The aim was to find the biaxial strain in the (0001) plane at which the mean nearest-neighbour distance of Al5InSb6 (P31m) came to 2.721 Å, within 0.003 Å. The runs used PET-OMat-S in UPET. Only a fixed set of settings was available for the simulations: -2, -1, 0, +1 and +2 %.

The search began at 0 %, which gave 2.710 Å.

With the current value too low, the search drew on a basic fact: stretching a crystal usually moves its atoms apart. Following it, the next run was made at +1 % and gave 2.721 Å. With that, the target of 2.721 Å was met, and the search stopped.